We searched for the biaxial strain in the (001) plane at which AlNi (CsCl type) had a c-axis Drude plasma energy of 7.55 eV, allowing a deviation of 0.03 eV. All runs used r2SCAN in the unnamed plane-wave code. We restricted ourselves to -1.5, -0.75, +0.75 and +1.5 %, because no calculations could be carried out at any other setting.

We began with a run at +1.5 %, which gave 6.99 eV.
We had started at one end of the range, and the result there was already too low. Because no setting lay further out on that side, the search could only continue in the other direction. The next run used -0.75 % and returned 7.41 eV.
A straight line through the last two runs reached the target at about -1.50 %. The nearest setting available was -1.5 %, which gave 7.56 eV.
The value lay within the tolerance, and the search was complete after three runs.